So here's the problem: of 11 crystals of space group Cmmm, which one has a mean nearest-neighbour distance of 2.1813 Å, to within 0.0300 Å? We'll compute the mean nearest-neighbour distance one candidate at a time, with PET-OMAD-S in UPET 0.3.1. The mean atomic mass of every candidate is known in advance, so here it is.

| candidate | mean atomic mass (u) |
|---|---|
| ScInN2 | 46.95 |
| VIrO4 | 51.19 |
| Si3GeO8 | 23.74 |
| ScWO4 | 48.80 |
| CsAsI4 | 119.24 |
| Ta5WC6 | 96.72 |
| TlBiCl4 | 92.53 |
| Ga2Tl2Te3Se | 126.25 |
| NbMo | 94.43 |
| Zr2TiPb3O9 | 66.39 |
| Y2Sc4AlGaN8 | 35.40 |

Earlier results for crystals of space group Cmmm show that those with a higher mean atomic mass mostly have a larger mean nearest-neighbour distance. That gives us a way to choose the next candidate.

The first candidate is Si3GeO8, which gives 1.7812 Å. We're under the target, so the next candidate should have a higher mean atomic mass. VIrO4 has 51.19 u, and it comes out at 1.9126 Å. Fitting a straight line through the last two results gives a mean atomic mass near 107.32 u. We pick Ta5WC6, at 96.72 u, the nearest one left, and get 2.2003 Å. Since the result is within the tolerance of the target value, this is the crystal we wanted.